### Biaxial strain in the (0001) plane as a means of setting the mean nearest-neighbour distance of TiSi2C3 (P3m1)

This study identifies, by calculation, the biaxial strain in the (0001) plane required for the mean nearest-neighbour distance of TiSi2C3 (P3m1) to equal 1.910 Å within 0.002 Å. All runs use PET-OMat-S as implemented in UPET 0.3.1. The search is restricted to the discrete settings -4.5, -3, -1.5 and 0 %.

Starting at -4.5 %, we obtain 1.879 Å. The present value is too low. Because stretching a crystal usually moves its atoms apart, the appropriate next setting is -1.5 %, and this yields 1.910 Å. The target is reproduced within the tolerance, and the search terminates at this point.